Finding the pressure that gives BePb4Se4S (I4mm) the wanted lattice parameter c

The question is simple to state: what pressure gives BePb4Se4S (I4mm) a lattice parameter c of 28.470 Å, to within 0.050 Å? Calculations with rev-vdW-DF2 in Quantum ESPRESSO provide the answer. For this question, I am limited to 0, 1.5, 3 and 4.5 GPa.

A run at 0 GPa comes first, and it yields 29.409 Å. My result is too high at this point. Since pressure usually shortens the lattice parameters, the next setting should be 1.5 GPa. It gives 29.012 Å.

A linear estimate based on the last two runs gives about 3.5 GPa. Since 3 GPa is the nearest setting available, I run it and find 28.730 Å. Fitting a straight line through the two latest runs, I estimate 4.4 GPa. At 4.5 GPa, the closest setting available, the value is 28.504 Å. With this I have reached 28.470 Å within the tolerance, after four runs in all.

The following table gives all of these runs in the order in which I made them.

```
pressure (GPa)   c (Å)
0               29.409
1.5             29.012
3               28.730
4.5             28.504
```